Worked example: choosing from films that contain indium by electron affinity

Which of 12 films that contain indium has an electron affinity of 4.64 eV, to within 0.10 eV? The electron affinity is calculated with HSE06 in VASP 6.6.1, one candidate at a time. All geometries were taken from earlier relaxations with PBEsol. The table below gives the band gap of each candidate, taken from earlier calculations.

```
candidate           crystal structure                    film  band gap (eV)
InTlTe2(101)                   I4/mcm                  10.8 Å           1.10
AlGaInAs3(11-20)                 P3m1                   6.2 Å           0.90
YScIn2N4(010)                       –   9 Å, Y at the surface           2.29
GaInSbAs(11-20)                   R3m                  10.8 Å           1.23
ScInTeS(11-20)                      –  7 Å, Te at the surface           1.40
In2AsP(11-20)                     R3m                  10.6 Å           1.52
InI(001)                         Cmcm                  14.1 Å           2.04
AlIn2Sb2P(010)                     Cm                   6.6 Å           0.86
GaInSb2(11-20)                   P3m1                   4.5 Å           1.90
Y2Al5In3N10(11-20)                  –   8 Å, Y at the surface           2.41
InTe(010)                        C2/m                   8.9 Å           1.05
AlGaInSb3(11-20)                 P3m1                   6.7 Å           0.55
```

Earlier results for films that contain indium show that those with a larger band gap mostly have a smaller electron affinity. We use this to guide the choice. For the first candidate, AlIn2Sb2P(010), we obtain an electron affinity of 4.51 eV. That is too low, so we turn to a crystal with a smaller band gap: AlGaInSb3(11-20), whose band gap is 0.55 eV. It gives 4.54 eV. This is the crystal that meets the target of 4.64 eV, and we stop after two runs.